Among 14 crystals that contain tungsten, we look for one whose density of states near the Fermi level is 0.57 states/eV per atom, give or take 0.02 states/eV per atom, using TPSS in VASP to calculate one candidate after another. What is known in advance is the mean atomic mass of each candidate, given in the following table.

| candidate | structure | mean atomic mass (u) |
|---|---|---|
| TiWSi4 | Amm2 | 57.34 |
| K2WSnO6 | P4/mmm | 47.67 |
| WSi2C3 | P3m1 | 46.01 |
| TiNbWN3 | Imm2 | 61.11 |
| Co3Rh3W2 | Amm2 | 106.65 |
| PtW3 | Pm-3n | 186.65 |
| WS3 | ReO3 type | 70.00 |
| Ru3WSi2 | P4/mmm | 90.54 |
| VWGe2 | Pmm2 | 95.01 |
| NiW3 | Cu3Au type | 152.55 |
| TaWCN | P-6m2 | 97.70 |
| KCaNbWO6 | F-43m | 45.19 |
| Co3Ir3W2 | Amm2 | 140.14 |
| InWO4 | Cmmm | 60.44 |

The search is guided by earlier results for crystals that contain tungsten, in which a higher mean atomic mass usually came with a higher density of states near the Fermi level.

The first candidate is WSi2C3, with a density of states near the Fermi level of 0.28 states/eV per atom. The value is below the target, so the next choice is TaWCN, with a higher mean atomic mass of 97.70 u, and it gives 0.18 states/eV per atom. Contrary to the rule of thumb, TaWCN lands further from the target, a sign that mean atomic mass alone does not decide the outcome. We go on. Since the result is too low, the search turns to NiW3, whose mean atomic mass is higher at 152.55 u. Its result is 0.78 states/eV per atom. The last two results, taken along a straight line, suggest a mean atomic mass of about 133.35 u. Among the remaining candidates, Co3Ir3W2 with 140.14 u lies closest. Its result is 0.56 states/eV per atom. That matches the target of 0.57 states/eV per atom within the tolerance, so the search ends with this crystal.